Adjustment of biaxial strain in the (0001) plane to a target minimum optical phonon frequency in TaN (NiAs type)

This section determines, by calculation with PBEsol in VASP 6.6.1, the biaxial strain in the (0001) plane that gives TaN (NiAs type) a minimum optical phonon frequency of 159.67 cm⁻¹ to within 0.60 cm⁻¹. At settings other than -4.5, -3, -1.5 and 0 %, no runs could be done.

Starting at 0 %, one obtains 148.53 cm⁻¹.

Since the search began at an end of the range and the result there is too low, only one side of the range is left to examine. The calculation at -1.5 % gives 153.14 cm⁻¹.

By a linear estimate based on the last two runs, the target lies at about -3.6 %. The next run is therefore at -3 %, with the result 156.90 cm⁻¹.

A straight line through the last two runs reaches the target at about -4.1 %. The nearest available setting is -4.5 %, which gives 160.05 cm⁻¹.

With this value the tolerance is met, and the search is complete.